On the pressure at which Ba3Ti2SnO9 (Cmmm) attains a set band gap

Target: a band gap of 2.55 eV for Ba3Ti2SnO9 (Cmmm), within 0.01 eV, reached by adjusting the pressure. Each run is a PBEsol+U calculation in SIESTA. Calculations are possible at 0, 2.5, 5 and 10 GPa and at no other setting.

The first run is made at 0 GPa. Result: 2.50 eV.

The result from the first run, made at one end of the settings, is too low. The search is thus confined to one side, and 2.5 GPa follows. The value obtained is 2.55 eV. With this, the target of 2.55 eV is matched within the tolerance. The search ends here.